The question is which of 15 crystals of space group C2/m reaches a band gap of 1.93 eV, give or take 0.10 eV. Each candidate gets its own LDA calculation in GPAW. For each candidate, the formation energy is already known from earlier calculations, as shown in the table.

\begin{tabular}{lr}
\hline
candidate & formation energy (eV/atom) \\
\hline
Ga2O3 & -2.14 \\
Sc3Al2InN6 & -1.58 \\
Ba4ZrSnO8 & -3.08 \\
Co3PdPt2O6 & -1.13 \\
Ba4TiSnO8 & -3.02 \\
V2MnInO8 & -2.29 \\
Ta3WC4 & -0.49 \\
ScInCu2O4 & -1.97 \\
BaSr3Li4P4 & -1.02 \\
Ba4HfSnO8 & -3.09 \\
Ta2O5 & -3.15 \\
Si5C & 0.26 \\
MnCoNi2 & 0.04 \\
Ta6AlSiB4 & -0.47 \\
TaNbV2O8 & -2.87 \\
\hline
\end{tabular}

Looking at earlier results for crystals of space group C2/m, we see that a higher formation energy usually comes with a smaller band gap. That tells us where to look.

Starting with Ta6AlSiB4, the result is 0.00 eV.

Since the result is below the target, we pick V2MnInO8 with its lower formation energy of -2.29 eV/atom. That gives 0.00 eV.

This is too low. A crystal with a lower formation energy is next. This is Ta2O5, with a formation energy of -3.15 eV/atom. It gives 1.99 eV.

So this is the crystal we were looking for.